Sought is the pressure that brings the lattice parameter a of Ga2In2AsN3 (P3m1) to 3.196 Å, to within 0.002 Å, as calculated with r2SCAN+D3(BJ) in the unnamed plane-wave code. At settings other than 0, 1, 2, 3 and 4 GPa, no runs are possible.

Starting at 4 GPa, the result is 3.185 Å. So far the result is too low, and pressure usually shortens the lattice parameters. This points to 3 GPa as the next setting. It gives 3.193 Å. Right direction, too short a step: 1 GPa is tried next and gives 3.210 Å. With the target between the results at 1 GPa and 3 GPa, a setting in between, 2 GPa, gives 3.201 Å. The target of 3.196 Å lies between the results for 2 GPa and 3 GPa, which are neighbouring settings, but neither result is within the tolerance. The closest is 3 GPa, with 3.193 Å. A straight line between the two results reaches the target at about 2.6 GPa.